We ask at which share of Mo replaced by Na the density of states near the Fermi level of MoN (P6_3/mmc) reaches 0.30 states/eV per atom within 0.04 states/eV per atom, and answer this with MS-B86bl calculations in VASP. The structures come from a prior relaxation with r2SCAN. We compute this quantity only at 0, 2.78, 6.25 and 25 %.

A first calculation at 2.78 % gives 0.38 states/eV per atom.

This is too high, and a single run does not show which way to go, so we add a second run at 6.25 %, which gives 0.36 states/eV per atom.

A linear estimate from the last two runs puts the target near 16.7 %, so we run at 25 %, the closest available setting, and obtain 0.18 states/eV per atom.

Neither 6.25 % nor 25 % yields a result within the tolerance, although the target of 0.30 states/eV per atom lies between them. We report 6.25 % as the closest, with 0.36 states/eV per atom, and a straight line through both results meets the target at about 12.5 %.